**Ti2CoCu (P4/mmm): locating a target mean nearest-neighbour distance as a function of biaxial strain in the (100) plane**

This search addresses the biaxial strain in the (100) plane at which Ti2CoCu (P4/mmm) attains a mean nearest-neighbour distance of 2.6043 Å (tolerance 0.0008 Å), using VASP 6.6.1 at the PBE level. No settings other than -2, -1, 0, +1 and +2 % were available for the calculations.

The search is started at -2 %, where 2.5974 Å is obtained. Because stretching a crystal usually moves its atoms apart and the current value was too low, -1 % was chosen for the next run, giving 2.6001 Å.

From a straight line through the two most recent results, the target is expected at about +0.6 %. At +1 %, the nearest available setting, 2.6092 Å is obtained. A linear estimate from the last two runs places the target near -0.1 %, so the closest available setting, 0 %, is used next and yields 2.6047 Å. This result is within the tolerance, so the search was concluded.